# Finding a crystal with a given formation energy among crystals of three elements

This search runs through 9 crystals of three elements, one calculation at a time, until one has a formation energy of -0.46 eV/atom, within 0.03 eV/atom. All calculations use SevenNet-l3i5 in SevenNet 0.13.0. The mean atomic mass of every candidate is already known and is listed in the table below.

```
candidate  structure  mean atomic mass (u)
PtRhRu2       I4/mmm                125.03
ZrMo3Si8        C222                 50.31
MgOsP2           R3m                 69.12
ZnGa2S4          I-4                 47.58
Cd3Te2Se       P-3m1                111.90
Ca3PbO         Pm-3m                 68.69
In5CuSe8       F-43m                 90.67
Nb7CrN8        P-3m1                 50.90
Fe4Ge7Sn        Amm2                 70.88
```

Earlier results for crystals of three elements show that those with a higher mean atomic mass mostly have a higher formation energy as well. This trend guides the choice among the candidates.

First in line is ZnGa2S4, with a result of -0.74 eV/atom. Since the value falls short, the search moves to Ca3PbO, whose mean atomic mass of 68.69 u is higher. It gives -1.56 eV/atom. The result for Ca3PbO moved away from the target, against the rule of thumb, so the mean atomic mass is not all that counts. The search goes on. Since the value falls short, the search moves to Cd3Te2Se, whose mean atomic mass of 111.90 u is higher. It gives -0.34 eV/atom. The result is above the target. Turning to a crystal with a lower mean atomic mass, we pick In5CuSe8 (90.67 u) and get -0.47 eV/atom. This is close enough to the target of -0.46 eV/atom, so this crystal is the one the search was looking for, found after four runs.